This workflow looks for the biaxial strain in the (001) plane that brings the density of GaInAsP (Pmm2) to 4.87 g/cm³, allowing a deviation of 0.01 g/cm³, and answers the question with PBE calculations in VASP. Calculations are limited to a fixed set of settings, namely -1, -0.5, 0, +0.5 and +1 %.

A first calculation at +1 % yields 4.77 g/cm³. The value obtained so far is too low. Because stretching a crystal usually lowers its density, the search moves to +0.5 %, which gives 4.80 g/cm³.

A straight line through the last two runs reaches the target at about -0.67 %. The nearest available setting is -0.5 %, which gives 4.85 g/cm³. The linear estimate from the last two runs is about -0.90 %. Taking the nearest available setting, -1 %, the calculation gives 4.87 g/cm³. The value is close enough to the target, and the workflow ends the search at this point.